How the share of Hf replaced by Zr changes the volume per atom of ScHf4AlN2 (P-6m2)

The target is a volume per atom of 16.657 Å³ for ScHf4AlN2 (P-6m2). A deviation of up to 0.030 Å³ is acceptable. We change the share of Hf replaced by Zr and calculate with PBEsol in GPAW 26.7.0. Keep in mind that only a few settings are available. They are 0, 25, 50, 75 and 100 %.

Let us start with 25 %. The result is 16.509 Å³. We are too low. A single run cannot show the right direction. The second run, at 50 %, gives 16.657 Å³. This is within the tolerance. So the search stops here.